This example shows how to search 14 crystals that contain magnesium for a band gap of 2.420 eV, to within 0.100 eV, by calculating the band gap of one candidate at a time with LDA in Quantum ESPRESSO 7.5. The crystal structures used here had already been relaxed with PBEsol, which is a different method. The mean atomic mass is already known for all the candidates. It is listed below.

| candidate | structure | mean atomic mass (u) |
|---|---|---|
| Mg3Cd3Sb4 | P-42m | 90 |
| MgZn2Cd3Te6 | P31m | 105 |
| MgSe | rock salt | 52 |
| MgS | rock salt | 28 |
| Mg2SeS | Cm | 40 |
| MgAs2O6 | P4_2/mnm | 30 |
| MgMn3C | Pm-3m | 40 |
| MgTaNbO6 | P4_2nm | 44 |
| Ca2MgZnPd | Imm2 | 55 |
| MgO | P4_2/mnm | 20 |
| MgZn3O4 | P3m1 | 36 |
| MgCdSe2 | I-42d | 74 |
| Mg2CrSeO8 | Amm2 | 26 |
| MgGeO3 | C2/c | 29 |

We can use earlier results for crystals that contain magnesium here: those with a higher mean atomic mass mostly have a smaller band gap, so this guides the choice.

1. The first candidate is Ca2MgZnPd. Its band gap comes out as 0.000 eV.
2. That is too low, so we pick a crystal with a lower mean atomic mass: MgO, whose mean atomic mass is 20 u. It gives 3.385 eV.
3. If we draw a straight line through the last two results, the target falls at a mean atomic mass of roughly 30 u. The closest remaining candidate is MgAs2O6 (30 u), which gives 0.630 eV.
4. Fitting a straight line to the last two results, we expect the target near a mean atomic mass of 24 u. We try Mg2CrSeO8, the nearest remaining candidate at 26 u, and get 2.572 eV.
5. Since the value is too high, we look for a higher mean atomic mass. MgGeO3 has 29 u, and its result is 2.421 eV.

That is close enough to the target of 2.420 eV, so the search ends with this crystal.